**Setting the uniaxial stress of Ti2AlW2C3 (P3m1) through the choice of strain along [0001] under uniaxial stress**

Using VASP 6.6.1 with r2SCAN, we change the strain along [0001] under uniaxial stress for Ti2AlW2C3 (P3m1) until its uniaxial stress lies within 0.600 GPa of 5.080 GPa. Runs can be done only at -2, -1, +1 and +2 %.

We start at -1 % and obtain -3.314 GPa. The current result is too low. Because more stretching needs more tensile stress, the step goes to +2 %. It gives 6.360 GPa.

With the target bracketed by -1 % and +2 %, the next setting is +1 %, which gives 3.235 GPa. Neither +1 % nor +2 %, two neighbouring settings, gives a result within the tolerance, although 5.080 GPa lies between their results. +2 % comes closest with 6.360 GPa. The interpolated setting is about +1.6 %.